Which strain along [010] under uniaxial stress gives AlGa4As5 (Imm2) the minimum direct gap we want?

At which strain along [010] under uniaxial stress does the minimum direct gap of AlGa4As5 (Imm2) reach 2.03 eV, to within 0.01 eV? Calculations with PBE0@PBE in GPAW can answer that. The atoms sit where a prior relaxation with r2SCAN placed them. Runs are possible at 0, +0.75, +1.5 and +2.25 %, and at no other settings.

The first run, at 0 %, gives 2.07 eV.

With the first run at a limit of the range and its value too high, the remaining candidates all lie on one side. Trying +0.75 % next gives 2.03 eV. That meets the target: at +0.75 %, the value is 2.03 eV, after two runs in all.